Setting the biaxial strain in the (0001) plane to reach a target density in TiTa6 (R-3)

We sought the biaxial strain in the (0001) plane at which the density of TiTa6 (R-3) reaches 15.29 g/cm³, within 0.02 g/cm³. The density was calculated with PBEsol in VASP 6.6.1. Only 0, +0.75, +1.5 and +2.25 % are available as settings for the runs.

The run at 0 % gives 15.38 g/cm³. The current result is too high. Because stretching a crystal usually lowers its density, the search moved to +0.75 %, which gave 15.28 g/cm³. The result is close enough to 15.29 g/cm³, so no further runs were needed. Interpolated between runs, 15.29 g/cm³ is reached at about +0.675 %.